This section looks for a band gap of 3.20 eV, within 0.10 eV, among 11 crystals that contain magnesium. We compute the band gap of each candidate separately, with r2SCAN+D3(BJ) in GPAW 26.7.0. The geometries come from an earlier relaxation with PBEsol.

The table below gives the known mean atomic mass of each candidate.

```
candidate,mean atomic mass (u)
Mg2ZnHgTe3Se (Pm),97.0
MgZnO2 (R3m),30.4
MgZnO2 (Pmm2),30.4
MgCdHgS3 (P3m1),72.2
Mg3TeSe2 (P-3m1),59.7
Mg2SiO4 (spinel),20.1
MgAlGa3CdO8 (R3m),35.8
MgZn2O3 (I4/mmm),33.8
MgZnBiI (P3m1),106.4
MgTe (P6_3mc),76.0
MgIn3 (Cu3Au type),92.2
```

Earlier work on crystals that contain magnesium shows a trend. A higher mean atomic mass mostly comes with a smaller band gap. The next candidate is chosen with this in mind.

For MgCdHgS3, the first candidate, the band gap is 1.22 eV. Too low. The next candidate should have a lower mean atomic mass. MgAlGa3CdO8, at 35.8 u, gives 3.18 eV. This is the crystal that was sought.